## Searching films that contain potassium for a chosen ionisation energy

Which of 10 films that contain potassium has an ionisation energy of 7.3 eV, to within 0.1 eV? We calculate the ionisation energy for one candidate at a time, using HSE06 in VASP. A separate method, PBEsol, was used to relax the crystal structures before these calculations were run.

From earlier calculations we already know the band gap of each candidate:

| candidate | crystal structure | film | band gap (eV) |
|---|---|---|---|
| Rb2KI3(001) | – | 10 Å, Rb at the surface | 4.949 |
| KHS(100) | P2_1/m | 8.4 Å | 3.991 |
| KNa2I3(001) | – | 10 Å, Na at the surface | 4.494 |
| KInTe2(101) | I4/mcm | 11.1 Å | 1.973 |
| KI(001) | – | 10 Å, K at the surface | 5.013 |
| KGdS2(11-20) | R-3m | 6.1 Å | 2.499 |
| KSn2AsBr2(11-20) | P-6m2 | 4.2 Å | 1.800 |
| KCl(001) | – | 12 Å, K at the surface | 6.237 |
| KSbO2(001) | C2/c | 9.2 Å | 2.982 |
| CsKZn2P2(11-20) | – | 8 Å, Cs at the surface | 1.962 |

Earlier results for films that contain potassium show that those with a larger band gap mostly have a higher ionisation energy. We use this to guide our choice.

First, KSn2AsBr2(11-20): the calculation gives 4.8 eV.

That is too low, so we pick a crystal with a larger band gap: KI(001), whose band gap is 5.013 eV. It gives 6.4 eV.

We are below the target, so we go to KCl(001), whose band gap is larger at 6.237 eV. This gives 7.2 eV.

This is close enough, so this crystal is our answer after three runs.